For PbTiO3 (P4mm), the aim is a volume per atom of 13.59 Å³, within 0.04 Å³. The biaxial strain in the (100) plane is varied, and each setting is calculated with PET-MAD-S 1.6 in UPET. No settings other than 0, +1.2, +2.4 and +3.6 % can be run.

At 0 %, the first calculation gives 13.07 Å³.

The value so far is too low. It is known that stretching a crystal usually gives it more volume. The next run therefore uses +2.4 %, which gives 13.46 Å³.

A linear estimate based on the two most recent runs gives about +3.2 %. The nearest setting available is +3.6 %, and the result there is 13.66 Å³.

The search ends without a setting inside the tolerance. The target of 13.59 Å³ falls between the results for the adjacent settings +2.4 % and +3.6 %. The better of these is +3.6 %, which gives 13.66 Å³. Interpolating linearly between them gives roughly +3.2 %.